# Progress on finding the biaxial strain in the (11-20) plane that gives Ni5Te8 (P-3m1) the wanted mean nearest-neighbour distance

Using PET-OMat-S in UPET 0.3.1, we searched for the biaxial strain in the (11-20) plane that brings the mean nearest-neighbour distance of Ni5Te8 (P-3m1) to 2.612 Å, with a tolerance of 0.001 Å. The calculations could only be carried out at -0.8, 0, +0.8 and +1.6 %, so the answer has to be read from these settings.

Our starting point was 0 %, where the calculation gave 2.607 Å. Since stretching a crystal usually moves its atoms apart, and the value found so far was too low, the search shifted to +0.8 %, where the result was 2.610 Å. Following a straight line through the previous two results, we expected to meet the target at about +1.33 %. The closest available setting, +1.6 %, gave 2.612 Å. Since this is within the tolerance, the search was complete.